### Finding the strain along [0001] under uniaxial stress that gives InP (wurtzite) a chosen band gap

For InP (wurtzite), we look for the strain along [0001] under uniaxial stress at which the band gap equals 0.633 eV within 0.010 eV. Each run uses PBEsol in GPAW. All structures enter these calculations after a prior relaxation with r2SCAN. The calculations cover only the settings -1, 0, +1 and +2 %.

At 0 %, the starting point, the calculation yields 0.570 eV. The value falls short of the target, and one point alone gives no direction. We therefore run at +2 % and find 0.418 eV. A linear estimate from the last two runs places the target near −0.8 %. We run at −1 %, the closest available setting, and obtain 0.639 eV. This meets the target 0.633 eV within the tolerance and ends the search after three runs.